This section looks for a minimum direct gap of 1.10 eV, within 0.07 eV, among 13 crystals of space group P3m1. We compute the minimum direct gap of each candidate separately, with PBEsol in GPAW. A separate relaxation with r2SCAN gave the crystal structures used here.

We already know the mean atomic mass of every candidate. The values are listed here.

```
candidate	mean atomic mass (u)
Zn2SeS	60.4
CdPbS2	95.9
CdPbSe2	119.4
CdPbTe2	143.7
AlInAsP	61.9
HgGeS	101.8
AlGaBN3	24.9
ScCuS2	43.2
BaTiS3	56.3
BeCd2Se3	78.5
Zn3BeS4	41.7
Pb2SbBr	154.0
Cd3Te2Se	111.9
```

Among crystals of space group P3m1, earlier results link a higher mean atomic mass to a smaller minimum direct gap in most cases. This guides the search.

1. The first candidate is Cd3Te2Se. Its minimum direct gap comes out at 0.21 eV.
2. Too low. The next candidate should have a lower mean atomic mass. AlInAsP, at 61.9 u, gives 1.13 eV.

This crystal meets the target of 1.10 eV. No more candidates need testing.